## Strain along [001] under uniaxial stress and the volume per atom of AlGa4InN6 (Cmmm)

The strain along [001] under uniaxial stress required for AlGa4InN6 (Cmmm) to have a volume per atom of 9.531 Å³, within a tolerance of 0.005 Å³, is found through a series of HISS calculations in the unnamed code. Calculations are available only at the settings -1.6, -0.8, 0, +0.8 and +1.6 %.

A first calculation at 0 % yields 9.555 Å³. The value obtained so far is too high. Since stretching a crystal usually gives it more volume, the next run uses −0.8 %, which gives 9.530 Å³. The target of 9.531 Å³ is thereby met within the tolerance, and the search ends after two runs.